The task is to find, among 10 crystals of three elements, one with a bulk modulus of 73.91 GPa ± 5.00 GPa. Candidates are calculated one by one with PBEsol in GPAW 26.7.0. For each candidate, the mean nearest-neighbour distance is already known from earlier calculations. The values follow.

| candidate | structure | mean nearest-neighbour distance (Å) |
|---|---|---|
| Al2GaSb3 | Imm2 | 2.65 |
| Ba2HF3 | R3m | 2.67 |
| NaYS2 | R-3m | 2.76 |
| Ti3TaC4 | Pm-3m | 2.17 |
| Sn3PbSe4 | Pm-3m | 2.99 |
| KCdBi | P4/nmm | 3.21 |
| SrZrO3 | cubic perovskite | 2.23 |
| GaAl3As4 | Pmm2 | 2.46 |
| MgCdTe2 | I-42d | 2.79 |
| NaLiSe | P4/nmm | 2.73 |

Among crystals of three elements, those with a larger mean nearest-neighbour distance mostly have a lower bulk modulus. Earlier results show this. The search uses it.

First comes NaYS2, with a bulk modulus of 49.11 GPa. This is below the target. A candidate with a smaller mean nearest-neighbour distance is needed, and Ba2HF3 (2.67 Å) is chosen. It gives 52.84 GPa. The value is too low. So the next pick is Al2GaSb3, whose mean nearest-neighbour distance is smaller, at 2.65 Å. It gives 53.91 GPa. That is too low. The next candidate has a smaller mean nearest-neighbour distance. It is SrZrO3, at 2.23 Å, and it gives 164.82 GPa. A straight line through the last two results reaches the target at a mean nearest-neighbour distance near 2.57 Å. The closest candidate still left is GaAl3As4 (2.46 Å), which gives 72.08 GPa. This is the crystal sought. The search took five runs.